Finding the strain along [100] under uniaxial stress that gives Cd3Hg3Te5Se (Cm) the wanted volume per atom

For Cd3Hg3Te5Se (Cm), the aim was to find the strain along [100] under uniaxial stress at which the volume per atom reaches 33.66 Å³, to within 0.01 Å³. The calculations were made with PBEsol in VASP. Only the settings -1, 0, +1 and +2 % can be run, and no values in between.

The calculation at 0 %, the first of the series, gave 33.46 Å³.

With the result too low, I relied on the fact that stretching a crystal usually gives it more volume. That points towards +2 %, which gave 33.66 Å³. With this result the target is met within the tolerance, after two runs.